Among 14 crystals that contain silicon, a crystal is sought whose minimum direct gap equals 1.001 eV, within 0.200 eV. Each candidate is calculated in turn with HSE06 in VASP. For the relaxation of the structures, which was done first, PBE was used.

Listed below is the mean atomic mass of each candidate, known before the search.

```
candidate,structure,mean atomic mass (u)
SiSnC2,P6_3mc,42.70
Si2Ge,Cm,42.93
HfSi5C6,P3m1,32.58
Si3Pb2C5,P3m1,55.87
Si2N2O,Cmc2_1,20.04
ZrHfSi2O8,I-4,37.82
Si2PbC3,P3m1,49.90
TiSi5N8,R-3m,21.45
SiGe7,P3m1,67.06
Si2P2O,Cmc2_1,26.82
SiGe5,P-62m,65.21
Si5Ge,P2/m,35.51
SiO2,P4_12_12,20.03
ZrSi3O8,C222,25.29
```

Previous results show a trend within crystals that contain silicon: a higher mean atomic mass mostly goes with a smaller minimum direct gap. The search uses this to choose.

First in line is ZrSi3O8. Its calculated minimum direct gap is 6.341 eV.

Too high a result leads to Si3Pb2C5, a candidate with a higher mean atomic mass (55.87 u). The calculation gives 0.989 eV.

That crystal meets the target of 1.001 eV, and the search stops here.